For ZnSiP2 (I-42d), find the share of P replaced by As at which the density comes to 4.776 g/cm³ within 0.060 g/cm³. Each run is a calculation with PBEsol in the unnamed code. Runs can be done only at 0, 25, 50, 75 and 100 %.

Run one is made at 0 % and gives 3.449 g/cm³. Result of the first run: too low, at an extreme setting. That leaves the settings on one side only. Next: 50 %, which gives 4.149 g/cm³. Drawing a straight line through the last two results puts the target at about 95 %, so 100 % is run next and gives 4.744 g/cm³. This is within the tolerance, so the search ends here.